# Pressure as a control on the volume per atom of Li2GaAu (F-43m)

Our target is a volume per atom of 12.4 Å³ for Li2GaAu (F-43m), within 0.1 Å³. We vary the pressure and calculate each setting with MS2 in VASP 6.6.1. We restrict the search to 0, 5, 10 and 15 GPa, since these are the only settings at which a run is possible.

Our first setting is 0 GPa. It gives 14.5 Å³. The last value is too high, and pressure lowers the volume per atom. So we step to 10 GPa, where the calculation returns 12.9 Å³. A linear estimate from the last two runs points to about 13.1 GPa. We run at 15 GPa, the closest setting we have, and get 12.4 Å³. That value lies close enough to the target, 12.4 Å³, and we stop after three runs.